A crystal with a minimum direct gap of 3.115 eV (tolerance 0.200 eV) is sought among 10 crystals of three elements. Each candidate is calculated in turn, using PBE0+D3(BJ)-ATM in the unnamed code. Prior to these calculations, all structures had been relaxed with PBE. For every candidate the mean atomic mass is known beforehand. It is given below.

```
candidate	structure	mean atomic mass (u)
ZrHfSe4	P-4m2	98
Na3AuI4	R-3m	97
LaPO4	I4_1/amd	39
BiPO4	I4_1/amd	51
TiSe2O6	P2_1/c	34
GeSe2O6	P2_1/c	36
Zn3CdO4	P3m1	47
In5AsP4	R3m	77
YPO4	I4_1/amd	31
Na3LiI4	R-3m	73
```

Previous results show that, for crystals of three elements, the mean atomic masses and minimum direct gaps mostly move in opposite directions: a higher mean atomic mass goes with a smaller minimum direct gap. The choice was made accordingly.

First run, GeSe2O6: minimum direct gap 5.780 eV. To bring the value down, Na3LiI4 is calculated (mean atomic mass 73 u, higher): 5.364 eV. Too high. Next is Na3AuI4, whose mean atomic mass is higher (97 u). Result: 3.174 eV. This crystal is the one sought, and the search ends here.